Target mean nearest-neighbour distance for WSeS (single layer), varying the biaxial strain in its plane

Goal: find the biaxial strain in its plane at which the mean nearest-neighbour distance of WSeS (single layer) reaches 2.4576 Å, within 0.0010 Å. Calculations with MS2 in GPAW 26.7.0 answer this. We can run at -1.5, -0.75, 0, +0.75 and +1.5 %, nothing in between.

At +0.75 % the result is 2.4526 Å. Stretching a crystal usually moves its atoms apart. With the current value too low, that points to +1.5 %, which gives 2.4578 Å. Close enough to 2.4576 Å, and the search stops here. An interpolation between runs puts exactly 2.4576 Å at about +1.471 %.